**The uniaxial stress of AlGa3As2P2 (Cm) as a function of strain along [001] under uniaxial stress**

The aim is to find the strain along [001] under uniaxial stress that brings the uniaxial stress of AlGa3As2P2 (Cm) to 0.880 GPa, within 0.200 GPa. Each run is a PET-OMat-S+D3(BJ) calculation in UPET 0.3.1. For reference, the available settings are -1.5, -0.75, +0.75 and +1.5 %, and no others.

A first run is made at +1.5 %. The result is 1.755 GPa. So far the result is too high, and more stretching needs more tensile stress. The search therefore continues with −0.75 %, and the value becomes −0.833 GPa. From the last two runs, a linear estimate gives roughly +0.74 %. The next run is at +0.75 %, the nearest available setting, with a result of 0.886 GPa. This falls within the tolerance, so the search is complete.